Goal: a strain normal to the plane of 0.80 % (within 0.20 %) for FeCoNi (I4mm), reached by changing the biaxial strain in the (100) plane. Calculations were done with EAM in LAMMPS 22 Jul 2025. Only the settings -2, -1, +1 and +2 % were available for the runs.

At +1 %, the first calculation gave -0.71 %.

Because a crystal that is stretched in a plane usually gets thinner across it and the last result was too low, the next setting followed directly: -2 %. Its run gave 1.81 %.

Following a straight line through the last two points, the target should be reached near -0.8 %. We used -1 %, the nearest available setting, and obtained 0.83 %.

With that, the target was met and the search was closed.

All runs described above are listed below in the order in which they were made.

\begin{tabular}{lr}
\hline
strain (\%) & normal strain (\%) \\
\hline
1 & -0.71 \\
-2 & 1.81 \\
-1 & 0.83 \\
\hline
\end{tabular}